This section determines the pressure at which the effective electron mass of SnBr4 (P2_1/c) equals 0.354 mₑ to within 0.010 mₑ, using LDA calculations in PySCF 2.15.1. The calculations were performed on structures relaxed beforehand with r2SCAN+D3(BJ). Within the present scheme, calculations are possible exclusively at 0, 2, 4 and 6 GPa.

At 0 GPa, the first calculation yields 0.522 mₑ.

The search began at an extreme of the available settings. The value obtained there was too high, which leaves only settings on one side. Of these, 4 GPa is taken next and gives 0.354 mₑ. This value meets the target of 0.354 mₑ within the tolerance, and no further run is needed.